Among 8 crystals that contain gallium, a crystal with a bulk modulus of 84 GPa, within 1 GPa, is sought. Each bulk modulus comes from a PBEsol+D3 calculation in GPAW 26.7.0, done one candidate after another. For the candidates, earlier calculations provide the mean nearest-neighbour distance listed here.

| candidate | structure | mean nearest-neighbour distance (Å) |
|---|---|---|
| GaP | zinc blende | 2.3628 |
| GaInP2 | P-4m2 | 2.4157 |
| Ga3AsP2 | P3m1 | 2.3751 |
| Ga3InP4 | P-43m | 2.3904 |
| Ga2AsP | P-4m2 | 2.3922 |
| GaAs | zinc blende | 2.4498 |
| GaIn3P4 | P-43m | 2.4381 |
| GaB3N4 | P-43m | 1.6511 |

Guiding the choice here is a trend from earlier results for crystals that contain gallium, in which a larger mean nearest-neighbour distance mostly comes with a lower bulk modulus.

First, GaP is calculated, giving 90 GPa. Too high. Next comes Ga3AsP2, whose mean nearest-neighbour distance is larger at 2.3751 Å, and it gives 84 GPa. With the target of 84 GPa met within the tolerance, this crystal is the one that was looked for.